We used UPET 0.3.1 with PET-OMat-S to work out which pressure gave MnCoSb2As2 (Pm) a volume per atom of 17.0 Å³, allowing 0.1 Å³ either way. Only the settings 0, 4, 8, 12 and 16 GPa are admissible for the calculations.

The first run, at 0 GPa, gave 18.1 Å³.
At this point the value was too high. We knew that pressure lowers the volume per atom, so we moved to 8 GPa, which gave 17.0 Å³.
This result was close enough to the target of 17.0 Å³, and the search ended after two runs.